We search for the biaxial strain in the (0001) plane that sets the mean nearest-neighbour distance of Nb2BiSbS4 (P-3m1) to 2.5625 Å within 0.0005 Å. Each run uses PBE in GPAW 26.7.0. Calculations are available only at -1, -0.5, 0, +0.5 and +1 %.

The first run, at 0 %, gives 2.5680 Å.

The current result is too high. It is known that stretching a crystal usually moves its atoms apart. This points to -1 %, which yields 2.5628 Å.

It matches 2.5625 Å within the tolerance. The search ends after two runs.